### Finding the strain along [100] under uniaxial stress that gives ZrHfO4 (P2_1/m) a chosen volume per atom

For ZrHfO4 (P2_1/m), I searched for the strain along [100] under uniaxial stress that gives a volume per atom of 10.99 Å³ within 0.01 Å³, using calculations with PBEsol in VASP 6.6.1. Runs were possible only at -1, -0.5, 0, +0.5 and +1 %, so I had to choose from these values.

My first run, at 0 %, gave 10.94 Å³. Because stretching a crystal usually gives it more volume, and my value was too low, I tried +0.5 % next and obtained 10.99 Å³. At +0.5 % I got 10.99 Å³, which meets the target, so the search ended here after two runs.